# The strain along [0001] under uniaxial stress at which Cd2SeS (P3m1) reaches a given minimum direct gap

Let us ask at what strain along [0001] under uniaxial stress the minimum direct gap of Cd2SeS (P3m1) equals 1.458 eV, allowing a tolerance of 0.006 eV. The answer comes from calculations with HSE06@PBE, made in GPAW 26.7.0. The structures used here are not relaxed with the present method but had been relaxed earlier with PBE. Calculations are available only at the following settings: -1.5, -0.75, 0, +0.75 and +1.5 %.

At 0 %, the starting point, the result is 1.476 eV. The value is too high. Since one run alone does not show which way to go, we make a second at -1.5 %, which gives 1.531 eV. Drawing a straight line through the last two results, we expect the target at about +0.49 %. The closest setting we can use is +0.75 %. It gives 1.444 eV. Between the results for 0 % and +0.75 %, which are neighbours among the available settings, lies the target of 1.458 eV. Neither result falls within the tolerance, so no setting satisfies the search. The nearer is +0.75 %, giving 1.444 eV, and a straight line between the two results would reach the target at about +0.42 %.